Dependence of the lattice parameter a of AlAu2 (I4/mmm) on pressure

Calculations with VASP 6.6.1 at the PBEsol level are used to find the pressure at which AlAu2 (I4/mmm) has a lattice parameter a of 3.309 Å ± 0.007 Å. The permitted settings are 0, 4, 8, 12 and 16 GPa. No other values can be requested.

A first calculation at 0 GPa gives 3.330 Å.

8 GPa is chosen next. The value so far is too high, and pressure usually shortens the lattice parameters. The run with 8 GPa gives 3.269 Å.

The last two runs, joined by a straight line, give an estimate of 2.8 GPa. At 4 GPa, the nearest setting available, the result is 3.297 Å.

The search ends without a match. The target 3.309 Å lies between the results for the adjacent settings 0 GPa and 4 GPa, and both are outside the tolerance. 4 GPa comes closest (3.297 Å). A straight line between the two results gives about 2.5 GPa.

The runs described above are listed below in the order in which they were made.

| pressure (GPa) | a (Å) |
|---|---|
| 0 | 3.330 |
| 8 | 3.269 |
| 4 | 3.297 |